Matching a wanted density among crystals that contain cobalt

Which of 10 crystals that contain cobalt has a density of 8.394 g/cm³, within 0.200 g/cm³? To answer this, the candidates are calculated one at a time with PET-OMat-S in UPET. For each candidate, the known mean atomic mass is listed below.

| candidate | structure | mean atomic mass (u) |
|---|---|---|
| TaCo2Mo | Cmmm | 99 |
| Cd2Co3Ni3C2 | P4mm | 60 |
| Co2PdPtSi4 | Pm | 66 |
| CoCu3 | Fm-3m | 62 |
| Mg2CdCoO4 | Pm | 35 |
| Co2Ag3PdSn2 | Pm | 98 |
| Mn2FeCo5 | C2/m | 58 |
| FeCo | R-3m | 57 |
| CoCuPt2 | R-3m | 128 |
| FeCo3 | Fm-3m | 58 |

Earlier results for crystals that contain cobalt show that those with a higher mean atomic mass mostly have a higher density. This guides the choice.

The first candidate is Cd2Co3Ni3C2. Its density comes out as 8.798 g/cm³. This lies above the target. A crystal with a lower mean atomic mass is tried next: FeCo, at 57 u. The result is 8.421 g/cm³. So this crystal meets the target of 8.394 g/cm³. The search stops.